Calculations with r2SCAN in the unnamed code are used to find out which biaxial strain in the (110) plane brings the mean nearest-neighbour distance of In2Ge2O7 (Fd-3m) to 1.9400 Å, to within 0.0006 Å. It should be kept in mind that runs are possible only at -1, -0.5, 0, +0.5 and +1 %.

At 0 %, the first calculation gives 1.9453 Å. The current result is too high. From physics it is known that stretching a crystal usually moves its atoms apart. Following this, the next run used -1 % and gave 1.9341 Å. From the last two runs, a straight line would reach the target near -0.47 %. Since the nearest available setting is -0.5 %, the next run uses it and gives 1.9396 Å. The result is within the tolerance, so the search is complete after three runs.

Below, the runs are shown together in one table, in the same order as they were carried out.

| strain (%) | mean nearest-neighbour distance (Å) |
|---|---|
| 0 | 1.9453 |
| -1 | 1.9341 |
| -0.5 | 1.9396 |